Determination of the share of I replaced by Cl at which PbI2 (single layer) attains a target mean nearest-neighbour distance

It was to be determined at which share of I replaced by Cl the mean nearest-neighbour distance of PbI2 (single layer) comes to 2.9255 Å within 0.0100 Å. Calculations were performed with VASP at the PBEsol level. Calculations can be performed only at the following settings: 0, 16.7, 50, 83.3 and 100 %.

The starting point was 16.7 %, for which 3.0701 Å was found. The first value lies above the target. To establish which way to proceed, a second run was carried out at 0 %. The result was 3.2145 Å. As the last step was in the wrong direction, 83.3 %, on the other side, was tried next. The result was 2.9229 Å. The tolerance is met, and the search is concluded with three runs in total.

All runs described above are listed in the table below in the order in which they were performed.

| share replaced (%) | mean nearest-neighbour distance (Å) |
|---|---|
| 16.7 | 3.0701 |
| 0 | 3.2145 |
| 83.3 | 2.9229 |